# Finding the biaxial strain in the (0001) plane that gives BN (P6_3/mmc) a target minimum direct gap

The task is to find the biaxial strain in the (0001) plane at which BN (P6_3/mmc) has a minimum direct gap of 3.35 eV, to within 0.01 eV. The calculations use non-SCC DFTB+LJ in DFTB+. The structures used here had already been relaxed with another method, rev-vdW-DF2. Our choice is restricted to -1.5, 0, +1.5 and +3 %, because these are the only settings at which a run can be done.

At 0 %, the starting point, the result is 3.41 eV. Too high. With only one point we do not yet know which way to move, so we run at -1.5 % and get 3.44 eV.

Fitting a straight line through the last two results gives about +3.0 %. The next run is at +3 %, as close as we can get, and it gives 3.35 eV. The target is met at +3 %, where the result is 3.35 eV. In all we needed three runs.